### GaAlP2 (Pmc2_1): setting the maximum zone-centre phonon frequency without LO shift by strain along [001] under uniaxial stress

Sought here is the strain along [001] under uniaxial stress that gives GaAlP2 (Pmc2_1) a maximum zone-centre phonon frequency without LO shift of 430.4 cm⁻¹ within 0.5 cm⁻¹. The values come from PBEsol in the unnamed plane-wave code. Runs are possible only at -1.2, 0, +1.2 and +2.4 %.

The search begins at 0 %, with a result of 433.8 cm⁻¹. One point cannot show which way lowers the value, so a second run is made at +1.2 %: 430.7 cm⁻¹. This falls within the tolerance, so the search for 430.4 cm⁻¹ ends with two runs.